Which pressure brings the lattice parameter a of AlCo (CsCl type) to 2.7408 Å, give or take 0.0020 Å? The answer comes from LDA calculations in CP2K 2026.2. No values are stored for settings other than 0, 3, 6, 9 and 12 GPa.

A first calculation at 9 GPa yields 2.7514 Å. The value so far is too high. Since pressure usually shortens the lattice parameters, the next run uses 12 GPa, which gives 2.7404 Å. This is within the tolerance, so the search ends here. By interpolation, the setting for exactly 2.7408 Å is about 11.89 GPa.